In this part I wanted to find out which of 8 films that contain antimony has a minimum direct gap of 0.36 eV, within 0.03 eV. I calculated the minimum direct gap for one candidate at a time with PBEsol in VASP.

From earlier calculations, I already knew the mean nearest-neighbour distance of each candidate. These values are listed here:

| candidate | crystal structure | film | mean nearest-neighbour distance (Å) |
|---|---|---|---|
| Ga2InSb3(11-20) | P3m1 | 8.8 Å | 2.67 |
| GaIn2SbAs2(010) | Cm | 8.6 Å | 2.54 |
| Al2GaSb3(010) | Imm2 | 19.6 Å | 2.66 |
| Ca4Sb2Se(11-20) | P-6m2 | 12.4 Å | 2.91 |
| CdSb(001) | Pbca | 8.5 Å | 2.79 |
| In5Sb3As2(11-20) | R3m | 4.5 Å | 2.69 |
| InSb(10-10) | wurtzite | 15.9 Å | 2.80 |
| KNa2SbS4(001) | I-42m | 3.9 Å | 2.59 |

Among films that contain antimony, a larger mean nearest-neighbour distance mostly goes with a smaller minimum direct gap, according to earlier results. This helped me decide which candidate to try. I began the search with Ga2InSb3(11-20) and obtained 0.89 eV. To bring the result down, I went to InSb(10-10), which has a larger mean nearest-neighbour distance (2.80 Å). Its result was 0.38 eV. This crystal matches the target of 0.36 eV within the tolerance, which ended my search.